We want to find the strain along [0001] under uniaxial stress that brings the density of SiO2 (P3_121) to 2.53 g/cm³, within 0.01 g/cm³. The density is calculated with PBEsol, using ABINIT 10.8.3. Calculations can be run only at the following settings: -2, -1, 0, +1 and +2 %.

The first run, at -1 %, gives 2.60 g/cm³. The value so far is too high. Since stretching a crystal usually lowers its density, the next run moves to +1 %, which gives 2.56 g/cm³. The straight line through the last two points crosses the target at about +2.5 %. Running at +2 %, the closest available setting, gives 2.53 g/cm³. The value falls within the tolerance of the target, which completes the search in three runs.

A complete record of the runs, kept in the order in which they were made, is given below.

| strain (%) | density (g/cm³) |
|---|---|
| -1 | 2.60 |
| 1 | 2.56 |
| 2 | 2.53 |